Target: a band gap of 1.674 eV, within 0.080 eV. Candidates: 14 sheets that contain bromine. Method: rVV10 in the unnamed plane-wave code, one candidate per run. The table lists the mean nearest-neighbour distance of each candidate, taken from earlier calculations.

| candidate | form | mean nearest-neighbour distance (Å) |
|---|---|---|
| MnNiBr2Cl2 | 2 layers | 2.518 |
| GaNiS2Br2 | single layer | 2.402 |
| InBiI2Br4 | 2 layers | 2.833 |
| NiBr2 | single layer | 2.572 |
| GePbI2Br2 | 3 layers | 2.987 |
| BiBrO | 3 layers | 2.652 |
| MoTe4Br | single layer | 2.818 |
| CdFeBr4 | single layer | 2.692 |
| PbBr2 | 5 layers | 3.083 |
| GeSnI2Br2 | single layer | 2.977 |
| MnFePBr | 3 layers | 2.343 |
| CrSBr | 2 layers | 2.451 |
| CoSBr | single layer | 2.318 |
| CrCuBr4 | 2 layers | 2.564 |

The choice follows a trend from earlier results for sheets that contain bromine: where the mean nearest-neighbour distance is larger, the band gap is mostly larger. A first calculation, for CrSBr, gives 0.456 eV. Since this is too low, a crystal with a larger mean nearest-neighbour distance is taken next: MoTe4Br, with a mean nearest-neighbour distance of 2.818 Å, which gives 1.012 eV. Since the value is too low, we try GePbI2Br2. Its mean nearest-neighbour distance of 2.987 Å is larger. The result is 1.909 eV. A straight line gives about 2.943 Å for the mean nearest-neighbour distance. Among the remaining crystals, GeSnI2Br2 (2.977 Å) is nearest. The result is 1.641 eV. It meets the target within the tolerance. The search ends after four runs.